The aim was to find the share of Se replaced by S at which the mean nearest-neighbour distance of Ga2TeSe (P-6m2) reached 2.4752 Å, within 0.0020 Å. This was done with PET-OMat-S+D3(BJ) calculations in UPET 0.3.1. Runs were possible at 0, 25, 50, 75 and 100 % and at no intermediate or further settings.

The search began at 50 %, which gave 2.4984 Å. The value lay above the target, but one run did not indicate the direction of change. A second run at 0 % gave 2.5170 Å. The change had been in the wrong direction, so 100 %, on the opposite side, was tried next and gave 2.4761 Å. This met the target within the tolerance, which concluded the search.